The question is which of 10 crystals that contain selenium has a density of 4.978 g/cm³, within 0.100 g/cm³. The density is calculated for one candidate at a time with rev-vdW-DF2 in VASP.

Known values of the mean atomic mass for the candidates are as follows.

```
candidate          mean atomic mass (u)
Zr2Se3S (Cm)                       75.2
Pt4Te6SeS (Pm)                    138.1
Cd4TeSeS2 (Pmm2)                   90.0
SnAsSe3 (R-3)                      86.1
ZrWMo2Te6Se2 (Pm)                 115.9
Hf2TiSe6 (C2/m)                    97.6
Hf2Si2SeS (P4mm)                   87.4
LuTlSe2 (R-3m)                    134.3
Bi3SbTe3SeS2 (Cm)                 127.5
SnSe (Cmc2_1)                      98.8
```

Among crystals that contain selenium, a higher mean atomic mass has mostly gone with a higher density in earlier results, and the choice is made accordingly. ZrWMo2Te6Se2 is calculated first and gives 7.634 g/cm³. Too high a result calls for a lower mean atomic mass. The candidate SnAsSe3, at 86.1 u, gives 5.019 g/cm³. The target is met by SnAsSe3, whose result is 5.019 g/cm³. In all, two runs were required.